At which share of Se replaced by Te does the Young's modulus of MgSe (rock salt) reach 83.1 GPa, within 1.0 GPa? This is answered here by calculations with HSE06 in the unnamed plane-wave code. Keep in mind that runs exist only for 0, 16.7, 66.7, 83.3 and 100 %, so the answer must be one of these settings.

A first calculation at 0 % yields 111.0 GPa.
The search began at one boundary of the settings, where the value proved too high. Moving to the only side left, it tries 16.7 % and finds 103.5 GPa.
From the last two runs, a linear estimate places the target at roughly 62 %. The next run is at 66.7 %, the closest available setting, and yields 88.8 GPa.
A linear estimate from the last two results puts the target near 86 %. We run the closest available setting, 83.3 %, and obtain 85.4 GPa.
Drawing a straight line through the last two points gives about 95 % for the target. The nearest setting we can use is 100 %. It gives 82.6 GPa.
The value is within the tolerance, which completes the search after five runs.